This search goes through 14 crystals of three elements, calculating one maximum atomic spin moment at a time with PBE+U in VASP 6.6.1, until one comes within 0.2 μB of 3.3 μB.

The volume per atom of each candidate is known from earlier calculations and is listed below.

| candidate | volume per atom (Å³) |
|---|---|
| EuAgHg (Pnma) | 27.1 |
| Ti2V2O7 (Ima2) | 12.4 |
| Gd2In5Au3 (P-4m2) | 24.9 |
| La3Ni2O7 (Cmcm) | 12.9 |
| Rb3MnF6 (P-1) | 19.4 |
| V4HgO10 (C2/m) | 14.0 |
| CoP2O4 (P4_2/mbc) | 13.6 |
| Li5MnO4 (Aea2) | 10.0 |
| GdCuO2 (Ibam) | 14.1 |
| Fe2Sb3O7 (Cmc2_1) | 14.2 |
| Sr4Ni3F14 (P-62m) | 13.9 |
| K2NiF5 (C2/m) | 15.3 |
| K2CoF5 (C2/m) | 15.6 |
| Lu2CoO4 (Pnma) | 13.9 |

The choice of candidate is guided by earlier results for crystals of three elements, in which a larger volume per atom mostly came with a larger maximum atomic spin moment. We begin with Rb3MnF6. Its maximum atomic spin moment comes out as 3.8 μB. That is too high. Moving to a smaller volume per atom, we take K2CoF5, whose volume per atom is 15.6 Å³. Its result is 3.2 μB. This crystal is the one we were looking for, so the search ends after two runs.